Search for the biaxial strain in the (0001) plane that yields a target in-plane stress in KYS2 (R-3m)

The biaxial strain in the (0001) plane at which the in-plane stress of KYS2 (R-3m) reaches 1.489 GPa, within 0.200 GPa, is determined from PBEsol calculations performed with Quantum ESPRESSO 7.5. Runs could be performed at -1.5, -0.75, +0.75 and +1.5 % only.

A value of 0.776 GPa results from the initial calculation at +0.75 %. The value obtained so far was too low. Since more stretching needs more tensile stress, the search was moved to +1.5 %, where 1.518 GPa was obtained. The result falls within the tolerance, and the search was terminated at this point. An interpolated setting of about +1.471 % is obtained for a value of exactly 1.489 GPa.